For Mg2ZnCdO4 (R-3m), the pressure is to be found at which the lattice parameter a equals 2.97 Å to within 0.01 Å. The question is answered by calculations with N12, using VASP. No settings other than 0, 5, 10 and 15 GPa were considered in the calculations.

The first run, at 0 GPa, gives 3.05 Å.

The next run used 10 GPa, which gave 2.99 Å. This setting was chosen on the side indicated by physics, since pressure usually shortens the lattice parameters and the preceding value was too high.

The target is estimated at about 13.3 GPa by a straight line through the two latest runs. The nearest setting that can be used is 15 GPa, and it gives 2.97 Å.

The deviation from the target is within the tolerance. The search was therefore closed.

A complete record of the runs, arranged in the order in which they were made, is given in the table below.

```
pressure (GPa)  a (Å)
0                3.05
10               2.99
15               2.97
```